Finding the share of O replaced by S that gives Sr2CuO3 (Immm) a desired quasiparticle mass enhancement

Suppose we need the quasiparticle mass enhancement of Sr2CuO3 (Immm) to be 1.019, within 0.005. Calculations with PBEsol+DMFT in w2dynamics tell us which share of O replaced by S achieves this. All structures were first relaxed with r2SCAN and then used as they were. The calculations assume a paramagnet at 600 K. Calculations are available only at the following settings: 0, 33.3, 66.7 and 100 %.

The first run, at 0 %, gives 1.611.

Starting at the limit of the range, the first run gave too high a value. The remaining settings all lie on one side of it. Of these, 66.7 % comes next. Its run gives 1.004.

Since the results at 0 % and 66.7 % bracket the target, the next run is at 33.3 %, in between, and it yields 1.017.

With that, the target is met within the tolerance, and the search ends.

If exactly 1.019 is wanted, interpolation between the runs suggests about 33.2 %.